I search for the pressure that gives Y5Ge3 (P6_3/mcm) a density of 6.07 g/cm³ (tolerance 0.02 g/cm³), calculating with PBEsol in Quantum ESPRESSO. Runs are possible at 0, 1.5, 3 and 6 GPa only, so I have to work with those points.

Run 1, at 1.5 GPa, gives 5.77 g/cm³. The last result is too low, and pressure raises the density. I therefore chose 6 GPa as the next setting. Result: 6.07 g/cm³. This is close enough to 6.07 g/cm³, and the search ends.